LDA calculations in CP2K 2026.2 are used to find the biaxial strain in its plane at which the minimum direct gap of ZrBrN (single layer) equals 1.88 eV to within 0.01 eV. Runs are available at -2, -1, 0, +1 and +2 % and at no other settings.

At 0 %, the starting point, the calculation yields 1.99 eV. That is above the target. To learn which way to go we need a second point, and at +2 % the result is 1.88 eV. The result is close enough to the target of 1.88 eV, and no further runs are needed.